I wanted the biaxial strain in the (0001) plane at which NiPd (R-3m) has a strain normal to the plane of 1.225 %, to within 0.100 %. To find it, I ran MEAM in LAMMPS 22 Jul 2025. Runs are possible at -1.5, -0.75, +0.75 and +1.5 % and at no other settings.

At −0.75 % the result is 0.600 %. The result so far is too low. Since a crystal that is stretched in a plane usually gets thinner across it, I moved to −1.5 %, which gives 1.189 %. That is within the tolerance, so the search ends here.